Search among 10 crystals of 5 elements for a volume per atom of 18.8 Å³, within 0.3 Å³. Method: PBEsol in GPAW, one candidate per run. For each candidate the mean atomic mass is known in advance:

| candidate | mean atomic mass (u) |
|---|---|
| Sr4ZrHf2TiO12 (P4/m) | 52 |
| NbWMo2Si2C2 (P3m1) | 69 |
| Ti4PdPt3SiSn3 (R3m) | 106 |
| Zr2HfTi3Al2Ni (Amm2) | 69 |
| Ni3PdPt2SiGe2 (Pm) | 94 |
| BaSrTaSnO6 (P4/mmm) | 62 |
| MgZn2Al2Si3N8 (Pm) | 25 |
| Na4AlGaNi2F14 (C2/m) | 26 |
| ZrHfTi2Si4Ge4 (C222) | 64 |
| CsKAgSbCl6 (P4_2/mmc) | 61 |

For crystals of 5 elements, earlier results indicate that mean atomic masses and volumes per atom mostly rise together. Candidates are chosen accordingly.

1. BaSrTaSnO6 is calculated first: 14.1 Å³.
2. The value is too low. Ni3PdPt2SiGe2, with a higher mean atomic mass of 94 u, comes next and gives 13.3 Å³.
3. For Ni3PdPt2SiGe2 the result moved the wrong way. This shows that mean atomic mass alone does not determine the outcome. The search continues. To bring the value up, Ti4PdPt3SiSn3 is taken next, since its mean atomic mass is higher (106 u). The result is 18.6 Å³.

This crystal matches the target of 18.8 Å³. The search ends after three runs.